**A worked example: strain along [0001] under uniaxial stress and the band gap of CdZnS2 (P3m1)**

For CdZnS2 (P3m1), we look for the strain along [0001] under uniaxial stress that gives a band gap of 1.37 eV (within 0.01 eV). Calculations with PBEsol in VASP will tell us. The answer must come from the settings we can actually run. Those are -3.6, -2.4, -1.2 and 0 %, and only those.

First try: 0 %. This gives 1.32 eV. The first run sat at the edge of the available settings. Its result was too low, so every remaining candidate lies on one side. We try -1.2 % and get 1.37 eV. That meets the tolerance. No further runs are needed.